# Biaxial strain in the (001) plane as a control on the mean nearest-neighbour distance of In4SbAs2P (Cm)

We ask at which biaxial strain in the (001) plane the mean nearest-neighbour distance of In4SbAs2P (Cm) reaches 2.607 Å, within 0.001 Å, and answer with PBEsol calculations in Quantum ESPRESSO 7.5. The answer has to come from a fixed set of settings, because runs are possible only at -2.25, -1.5, -0.75 and 0 %.

A first calculation at 0 % gives 2.614 Å.

The value so far is too high. Since stretching a crystal usually moves its atoms apart, we move to -0.75 %, which gives 2.607 Å. This is within the tolerance, so the search stops here.